**Searching elemental crystals for a target elastic constant C44**

This memo tracks a search through 15 elemental crystals for an elastic constant C44 of 20.43 GPa, within 5.00 GPa. Each candidate is run separately with MACE-MPA-0 in MACE 0.3.16. Here is the volume per atom of each candidate, taken from earlier calculations:

| candidate | volume per atom (Å³) |
|---|---|
| Ir (fcc) | 14.3 |
| Pb (fcc) | 31.3 |
| La (fcc) | 36.8 |
| Ta (bcc) | 18.3 |
| Sr (fcc) | 54.8 |
| Bi (Pm-3m) | 35.1 |
| Si (diamond) | 20.4 |
| Sc (hcp) | 24.3 |
| Te (Pm-3m) | 32.6 |
| Sn (diamond) | 35.8 |
| Ca (fcc) | 42.6 |
| Sn (Pm-3m) | 29.2 |
| In (fcc) | 27.2 |
| Ni (fcc) | 10.9 |
| Fe (fcc) | 10.3 |

For elemental crystals, earlier results point to a trend: as the volume per atom goes up, the elastic constant C44 mostly goes down. So a larger volume per atom suggests a lower elastic constant C44, and we pick accordingly. For the first candidate, Ir, the elastic constant C44 is 253.15 GPa. The result is above target, so a larger volume per atom is called for. Sr has 54.8 Å³ and comes out at 10.24 GPa. The result is below target, so a smaller volume per atom is called for. La has 36.8 Å³ and comes out at 23.14 GPa. So this is the one, and the search ends here.